Among 13 crystals that contain barium, we seek a Young's modulus of 86.1 GPa, within 9.0 GPa. Each trial is one PBEsol calculation in GPAW 26.7.0. From earlier calculations, the candidates have the following values of mean nearest-neighbour distance.

| candidate | structure | mean nearest-neighbour distance (Å) |
|---|---|---|
| BaGeO3 | cubic perovskite | 2.123 |
| BaLiBi | P6_3/mmc | 3.139 |
| BaLiP | P-62m | 3.000 |
| BaZr2SnO6 | Pmm2 | 2.147 |
| BaSiO3 | Amm2 | 1.867 |
| Ba3GeO | Pm-3m | 2.889 |
| Ba2SrSO6 | Fm-3m | 2.007 |
| Ba3SeO2 | P-3m1 | 2.875 |
| BaMg2As2 | P-3m1 | 2.826 |
| BaHfS3 | I4/mcm | 2.631 |
| BaSrTi2O6 | Fm-3m | 2.135 |
| Ba6GeSnO2 | Fm-3m | 2.912 |
| Ba2TiNbO6 | Fm-3m | 2.180 |

Guide: in earlier results for crystals that contain barium, the Young's modulus is mostly lower where the mean nearest-neighbour distance is larger.

The search begins with BaSrTi2O6, giving 290.1 GPa. The result is above the target, so we move to a larger mean nearest-neighbour distance and take BaLiP, at 3.000 Å. Result: 45.1 GPa. The last two results, on a straight line, meet the target at a mean nearest-neighbour distance of about 2.855 Å. Nearest among those left: Ba3SeO2, 2.875 Å, giving 75.8 GPa. Linear estimate from the last two results: a mean nearest-neighbour distance of about 2.833 Å. The closest remaining candidate is BaMg2As2, at 2.826 Å. It gives 84.7 GPa. The search ends here: this crystal is the one sought, after four runs.